## Search over biaxial strain in the (100) plane for a target volume per atom of Ba2HfTiO6 (P4/mmm)

The aim is to find the biaxial strain in the (100) plane at which Ba2HfTiO6 (P4/mmm) has a volume per atom of 14.19 Å³ to within 0.02 Å³. Each run is a SevenNet-l3i5 calculation in SevenNet 0.13.0. Calculations are available only at 0, +0.75, +1.5 and +2.25 %.

The search begins at +1.5 %, with a result of 14.33 Å³. Because stretching a crystal usually gives it more volume, a value that is too high points to 0 % as the next setting. That run gives 14.04 Å³. By a linear estimate, the target lies at about +0.78 %. The next run uses +0.75 %, the nearest available, and gives 14.18 Å³. The tolerance is met, and the search concludes.